For ZrN (rock salt), the pressure is varied until the lattice parameter a comes to 4.5801 Å within 0.0030 Å, with each run calculated by r2SCAN in the unnamed code. For now, the runs are limited to the settings 0, 2.5, 5, 7.5 and 10 GPa.

A first run at 0 GPa comes out at 4.5863 Å.

Our value at this stage is too high, and pressure usually shortens the lattice parameters. The next setting is therefore 2.5 GPa, with a result of 4.5720 Å.

Neither 0 GPa nor 2.5 GPa is close enough, although these neighbouring settings give results on either side of 4.5801 Å. Of the two, 0 GPa is closer, at 4.5863 Å. A linear estimate between them reaches the target at roughly 1.1 GPa.